The question for GaIn2BN4 (Cm) is which pressure puts its mean nearest-neighbour distance at 1.8023 Å, allowing 0.0009 Å either way. We find out with PBE calculations in SIESTA. Only the settings 0, 2, 4 and 6 GPa were available for the calculations.

Our first run is at 0 GPa, and it comes out at 1.8210 Å. The value so far is too high. Since pressure usually brings the atoms closer together, the next setting should lie on the side that corrects this, so we try 4 GPa, which gives 1.8083 Å. A straight line through the last two runs reaches the target at about 5.9 GPa. The nearest available setting is 6 GPa, which gives 1.8026 Å. That is close enough to the target of 1.8023 Å, and the search stops after three runs.